The aim was a band gap of 7.47 eV for Rb2SnF6 (P-3m1), within 0.01 eV, by varying the biaxial strain in the (0001) plane. Calculations used HSE06@PBE in GPAW. The crystal structures had been relaxed beforehand with PBE. Only 0, +1, +2 and +3 % are available as settings for the runs.

At 0 %, the result is 7.59 eV. The first run, at one end of the range of settings, gave a value above the target. All remaining settings lay on one side of it. We therefore ran +1 % next, which gave 7.55 eV. From a straight line through the last two results, the target lies at about +3.0 %. At +3 %, the closest setting, the value is 7.47 eV. This meets the target within the tolerance. The search required three runs.